# Search over pressure for a target lattice parameter a of CoPd3Si2Ge2 (Pm)

The aim is to find the pressure at which CoPd3Si2Ge2 (Pm) has a lattice parameter a of 5.5013 Å to within 0.0030 Å. Each run is an LDA calculation in VASP 6.6.1. No settings other than 0, 3, 6 and 9 GPa can be run.

A first calculation at 3 GPa returns 5.5396 Å.
The search moves to 6 GPa, because the value is too high and pressure usually shortens the lattice parameters. The result there is 5.5183 Å.
The last two runs, joined by a straight line, point to about 8.4 GPa. At 9 GPa, the nearest setting available, the result is 5.4996 Å.
The tolerance is met, and the search concludes.

The runs, in the order in which they were made:

```
pressure (GPa),a (Å)
3,5.5396
6,5.5183
9,5.4996
```